**Search over thickness of a film with (0001) faces for a chosen electron affinity of Na3Bi (P6_3/mmc)**

At which thickness of a film with (0001) faces does the electron affinity of Na3Bi (P6_3/mmc) come to 2.701 eV, within 0.010 eV? This was determined from WC calculations in GPAW. All structures were relaxed with PBEsol before these calculations were carried out. Only a fixed set of settings can be used for the runs, namely 4.8, 9.6, 14.4 and 19.3 Å.

The initial run was done at 9.6 Å and yields 2.637 eV. As the result is too low and the direction is not yet clear from one point, 19.3 Å was tried as well. This gives 2.747 eV.

The target is bracketed by 9.6 Å and 19.3 Å. At 14.4 Å, which lies between them, 2.697 eV is obtained. The target of 2.701 eV is thus met within tolerance, and the search stops here.